## Selecting one of the films with (110) faces by its surface energy

Among 9 films with (110) faces, the aim is to find one whose surface energy is 1.65 J/m², within 0.05 J/m². Each candidate is calculated in turn with rigid-ion Morse using LAMMPS.

For each candidate, the mean nearest-neighbour distance is already known from earlier calculations:

```
candidate	crystal structure	film	mean nearest-neighbour distance (Å)
ZnO(110)	zinc blende	11.3 Å	1.9346
Li2O(110)	antifluorite	14.7 Å	1.9836
ZrSiO4(110)	I4_1/amd	7.1 Å	1.6952
Ca4ZnO5(110)	I4/m	21.1 Å	2.2406
Zn2GeO4(110)	I-42d	5.0 Å	1.7649
BaO(110)	rock salt	11.9 Å	2.7178
Al2O3(110)	C2/m	5.7 Å	1.7287
GeSnO4(110)	I4_1md	4.7 Å	1.8072
MgO(110)	zinc blende	9.8 Å	1.9514
```

For films with (110) faces, earlier results suggest that the surface energy is mostly lower where the mean nearest-neighbour distance is larger. The choice of candidates follows this trend.

For the first candidate, Li2O(110), the result is 0.93 J/m².

Since the value is too low, the search turns to a smaller mean nearest-neighbour distance, choosing Al2O3(110) (1.7287 Å). It gives 2.60 J/m².

A linear estimate places the target at a mean nearest-neighbour distance of about 1.8737 Å. The nearest candidate still available is ZnO(110), with 1.9346 Å, and its result is 1.29 J/m².

On a straight line through the two latest results, the target corresponds to a mean nearest-neighbour distance near 1.8780 Å. Next is GeSnO4(110), the closest of those left at 1.8072 Å. It gives 1.96 J/m².

The search ended without a match. Judging by the results so far and the rule that guided the search, the wanted crystal should have a mean nearest-neighbour distance between 1.8072 Å and 1.9346 Å, but none of the untried candidates falls in that range. The closest result was that of GeSnO4(110), at 1.96 J/m².